Using r2SCAN+D3(BJ) in GPAW, I looked for the strain along [100] under uniaxial stress at which the density of RbLiSe (P4/nmm) equals 3.675 g/cm³ to within 0.004 g/cm³. I could only run the calculations at -2.4, -1.2, 0, +1.2 and +2.4 %, so the answer has to come from those settings.

I began with 0 %, which gives 3.667 g/cm³.

So far the value was too low. It is well established that stretching a crystal usually lowers its density, so the next setting to try was -1.2 %, and it gave 3.688 g/cm³. No available setting meets the target of 3.675 g/cm³ within the tolerance. It sits between the results for -1.2 % and 0 %, which are neighbours, and the nearer one is 0 % at 3.667 g/cm³. Interpolating linearly between the two puts the target at about -0.5 %.